Locating a crystal with a specified longitudinal speed of sound among elemental crystals

Of 12 elemental crystals, the aim was to identify one with a longitudinal speed of sound of 5.6 km/s, to within 0.1 km/s. The longitudinal speed of sound was obtained with r2SCAN in VASP, candidate by candidate. Values of the mean nearest-neighbour distance for all candidates came from earlier calculations and are shown below.

```
candidate      mean nearest-neighbour distance (Å)
C (Ia-3)                                     1.450
Pd (hcp)                                     2.741
Ti (fcc)                                     2.909
Ge (diamond)                                 2.459
Re (hcp)                                     2.742
Sc (hcp)                                     3.230
Ba (bcc)                                     4.383
Rh (P6_3/mmc)                                2.691
Pd (fcc)                                     2.767
Co (bcc)                                     2.424
Si (Pm-3m)                                   2.522
Ni (fcc)                                     2.459
```

Earlier results for elemental crystals showed that those with a larger mean nearest-neighbour distance mostly had a lower longitudinal speed of sound, and this guided the choice of candidates.

For the first candidate, Co, the calculation gave a longitudinal speed of sound of 6.2 km/s. To bring the value down, the search moved to a larger mean nearest-neighbour distance: Si, with 2.522 Å, gave 7.0 km/s. The result for Si moved away from the target, against the rule of thumb, which showed that the mean nearest-neighbour distance was not all that mattered. The search was continued. Since the result was too high, the next candidate was chosen with a larger mean nearest-neighbour distance. This was Pd (fcc) (2.767 Å), which gave 4.5 km/s. Based on a linear estimate from the last two results, the target corresponded to a mean nearest-neighbour distance of about 2.659 Å. Next came Rh, the nearest remaining candidate (2.691 Å), which gave 6.2 km/s. The result was too high. A candidate with a larger mean nearest-neighbour distance was therefore chosen, Re at 2.742 Å, and it gave 5.5 km/s. It was thus the crystal the search had aimed at, and no further candidates were examined.